## A target volume per atom for Al2InSb3 (P3m1): search over the strain along [0001] under uniaxial stress

For Al2InSb3 (P3m1), a volume per atom of 32.349 Å³ is wanted, within 0.010 Å³. The strain along [0001] under uniaxial stress that gives it is found from SevenNet-l3i5 calculations in SevenNet. The runs are limited to -0.5, 0, +0.5 and +1 %.

The starting point is +0.5 %. There, 32.316 Å³ is found. The present value is too low. The side to search is set by a known relation: stretching a crystal usually gives it more volume. Accordingly +1 % is used. It yields 32.386 Å³. Between +0.5 % and +1 %, no further settings are available. The target of 32.349 Å³ falls between their results, but neither is within the tolerance. The closer value, 32.316 Å³, is given by +0.5 %. By a straight line between the two results, the target would be reached at about +0.74 %.